Selection of a crystal with a target bulk modulus from crystals that contain lanthanum

Among 12 crystals that contain lanthanum, the one with a bulk modulus of 158.74 GPa, within 4.00 GPa, was sought. The bulk modulus was calculated for one candidate at a time with PBEsol in the unnamed code.

Values of the mean nearest-neighbour distance, obtained in earlier calculations, are available for all candidates and are listed below.

| candidate | structure | mean nearest-neighbour distance (Å) |
|---|---|---|
| La2HSeSF | P-6m2 | 2.5949 |
| LaTaO4 | P2/c | 2.0021 |
| LaPdSb2 | P4/nmm | 2.9587 |
| La3Sb2S | P-3m1 | 3.0911 |
| SrCa2La | P4/mmm | 3.7595 |
| LaCe2O3 | P-3m1 | 2.4694 |
| LaTeF | P6_3mc | 2.7214 |
| La3LuZr4O14 | R-3m | 2.1349 |
| La4Pt4Bi3Sb | P-43m | 2.9417 |
| La2TiInO6 | R-3 | 2.0997 |
| La4SeS3 | Pm-3m | 2.9313 |
| LaGa3Pt | I4mm | 2.6182 |

The selection was guided by earlier results for crystals that contain lanthanum, in which a larger mean nearest-neighbour distance is mostly accompanied by a lower bulk modulus. First, La3Sb2S was calculated, yielding a bulk modulus of 65.28 GPa. As the value fell short of the target, La2TiInO6, whose mean nearest-neighbour distance is smaller at 2.0997 Å, was calculated next and gave 158.62 GPa. This crystal is thus the one that was looked for, and no further candidates were calculated.